## Finding the biaxial strain in the (001) plane that sets the density of GaInN2 (P-4m2)

We wish to know the biaxial strain in the (001) plane at which the density of GaInN2 (P-4m2) comes to 6.63 g/cm³, give or take 0.01 g/cm³. Calculations with r2SCAN, carried out in VASP, will settle the question. We are restricted to the settings -3, -2, -1 and 0 %, since runs are possible at these and at no others.

Starting at 0 %, the result is 6.57 g/cm³.

It is known that stretching a crystal usually lowers its density. With the present result too low, that points us towards -1 %, and the calculation there gives 6.63 g/cm³.

We are within the tolerance, so the search is complete.